Among 16 crystals that contain indium, we look for one that reaches a band gap of 1.408 eV, within 0.060 eV, calculating each candidate with PBE+D4 in CP2K. PBE provides the relaxed crystal structures that these calculations start from. The table below lists the mean atomic mass of each candidate, which is already known:

```
candidate           mean atomic mass (u)
AlInHgTe2Se2 (C2)                    108
AlGa6InSb8 (F-43m)                    96
InBP2 (R3m)                           47
InBiTeO2 (I4mm)                       97
Al4InAs2P3 (Cm)                       47
Al2InP3 (P3m1)                        44
AlInHgSe2S2 (C2)                      81
InAs (wurtzite)                       95
AlInO3 (R-3c)                         38
InBiSO2 (I4mm)                        78
InCuO2 (P4mm)                         53
Al2Ga5InAs8 (Cm)                      70
Al2Ga5InP8 (Cm)                       48
InN (zinc blende)                     64
In2S3 (Ia-3)                          65
LuIn3 (Cu3Au type)                   130
```

Earlier results for crystals that contain indium show that those with a higher mean atomic mass mostly have a smaller band gap, and this guides the choice of the next candidate. The first candidate, Al2Ga5InP8, gives 1.168 eV. The value falls short, so the search moves to a lower mean atomic mass. AlInO3, at 38 u, returns 1.963 eV. A straight line through the last two results puts the target at a mean atomic mass of about 45 u. Among the crystals left, Al2InP3 comes nearest with 44 u, and it gives 1.389 eV. With this result, the search has found the crystal it needs.